Among 17 gold-doped crystals, which one has a substitution energy of 5.9 eV, within 0.3 eV? We calculate the substitution energy one candidate at a time with PBEsol in the unnamed plane-wave code.

The earlier calculations give us the distance to the site's neighbours of every candidate, as the table shows:

<table>
<tr><th>candidate</th><th>crystal structure</th><th>defect</th><th>mean distance to neighbours (Å)</th></tr>
<tr><td>SmCu4Ag</td><td>F-43m</td><td>Au-doped, cell of 24 atoms</td><td>2.97</td></tr>
<tr><td>Bi2SeO2</td><td>I4/mmm</td><td>Au-doped, cell of 25 atoms</td><td>2.55</td></tr>
<tr><td>Cd3Hg3Te4Se2</td><td>Cm</td><td>Au-doped, cell of 24 atoms</td><td>2.68</td></tr>
<tr><td>GaCuSe2</td><td>I-42d</td><td>Au-doped, cell of 40 atoms</td><td>2.55</td></tr>
<tr><td>ZnCdSi2As4</td><td>I-4</td><td>Au-doped, cell of 64 atoms</td><td>2.51</td></tr>
<tr><td>Zn5Te4Se</td><td>R3m</td><td>Au-doped, cell of 40 atoms</td><td>2.67</td></tr>
<tr><td>Co3NiSi4</td><td>R3</td><td>Au-doped, cell of 32 atoms</td><td>2.62</td></tr>
<tr><td>ZrAg</td><td>P4/nmm</td><td>Au-doped, cell of 32 atoms</td><td>3.10</td></tr>
<tr><td>Ru</td><td>hcp</td><td>Au-doped, cell of 36 atoms</td><td>2.71</td></tr>
<tr><td>MnNi</td><td>CsCl type</td><td>Au-doped, cell of 32 atoms</td><td>2.59</td></tr>
<tr><td>AgPt3</td><td>Cu3Au type</td><td>Au-doped, cell of 32 atoms</td><td>2.81</td></tr>
<tr><td>MgCdSiSnO6</td><td>R3</td><td>Au-doped, cell of 40 atoms</td><td>2.31</td></tr>
<tr><td>Mg2ZnO3</td><td>P2/m</td><td>Au-doped, cell of 48 atoms</td><td>2.28</td></tr>
<tr><td>SiC</td><td>zinc blende</td><td>Au-doped, cell of 54 atoms</td><td>2.11</td></tr>
<tr><td>PdPtTe4</td><td>P2/m</td><td>Au-doped, cell of 24 atoms</td><td>2.80</td></tr>
<tr><td>Y3Pd4</td><td>R-3</td><td>Au-doped, cell of 28 atoms</td><td>2.95</td></tr>
<tr><td>LaGa2PtIr</td><td>Cmme</td><td>Au-doped, cell of 30 atoms</td><td>2.59</td></tr>
</table>

Earlier results for gold-doped crystals show that a larger distance to the site's neighbours mostly goes with a lower substitution energy, and we use that to pick the next candidate.

Our first pick is Au-doped LaGa2PtIr. It comes out at 0.8 eV. The value is too low. The next choice is therefore Au-doped SiC, which has a smaller distance to the site's neighbours of 2.11 Å, and its result is 5.8 eV. This is the one we wanted, and the search ends after two runs.